I looked for the strain along [0001] under uniaxial stress at which Cd4HgS5 (P3m1) has a transverse strain of 0.563 %, allowing 0.050 % either way, and used PBEsol in VASP 6.6.1 for every run. The settings are limited to -1.6, -0.8, +0.8 and +1.6 %, so any run has to use one of them.

The first run, at +0.8 %, gave -0.261 %. The value so far is too low. Since a crystal that is stretched in one direction usually shrinks across it, I moved to -0.8 %, which gave 0.266 %. The last two runs put the target at about -1.70 % on a straight line. At -1.6 %, the nearest available setting, I got 0.533 %. Since this lies within the tolerance, no further runs were needed. The search took three runs in total.

The runs described above appear in the table below, earliest first.

| strain (%) | transverse strain (%) |
|---|---|
| 0.8 | -0.261 |
| -0.8 | 0.266 |
| -1.6 | 0.533 |